The question considered here is the biaxial strain in the (0001) plane at which GaBP2 (P3m1) attains a bulk modulus of 98.0 GPa, with a tolerance of 1.0 GPa. Calculations with PBEsol, carried out in Quantum ESPRESSO, are used to answer it. Calculations are available only at -2, -1, 0, +1 and +2 %.

At 0 %, the starting point, the calculation gives 112.0 GPa.

This is above the target. As a single run does not show which direction to take, a second run is made at -2 %. It gives 125.2 GPa.

A straight line through the two most recent results suggests the target near +2.1 %. The closest available setting is at +2 %, and there the value is 98.0 GPa.

The value is thus close enough to the target of 98.0 GPa, and the search concludes.

A complete list of the runs, in the order in which they were made, is given in the table below.

\begin{tabular}{lr}
\hline
strain (\%) & bulk modulus (GPa) \\
\hline
0 & 112.0 \\
-2 & 125.2 \\
2 & 98.0 \\
\hline
\end{tabular}